The minimum direct gap of Si3Ge3N8 (P3) should come to 3.059 eV, within 0.020 eV. I searched for the biaxial strain in the (11-20) plane that does this, using PBEsol in Quantum ESPRESSO. Keep in mind that the settings are limited to 0, +1, +2 and +3 %.

I began with a run at 0 %. It came out at 3.250 eV.

The value from the first run was too high, and that run already used an extreme setting. So the search can only go one way. +2 % comes next and gives 3.045 eV.

This lies within the tolerance of the target. The search took two runs.